The aim is to find the share of O replaced by N that brings the maximum gap near the Fermi level of Ta2O5 (Cmmm) to 0.79 eV, to within 0.02 eV. Each run is a calculation with WC in Quantum ESPRESSO. Before these calculations, the structures were relaxed with a different method, PBEsol. Calculations are available only at 0, 5, 10 and 20 %.

Starting at 5 %, the result is 1.02 eV. Too high so far. A second run at 0 % is needed to see which way to go, and it gives 2.15 eV. The last step led away from the target, so 10 %, on the opposite side, comes next. It gives 0.80 eV. This meets the target of 0.79 eV within the tolerance, which ends the search.

For reference, the runs are summarized below in the order in which they were performed.

```
share replaced (%)  max. gap near the Fermi level (eV)
5                                                 1.02
0                                                 2.15
10                                                0.80
```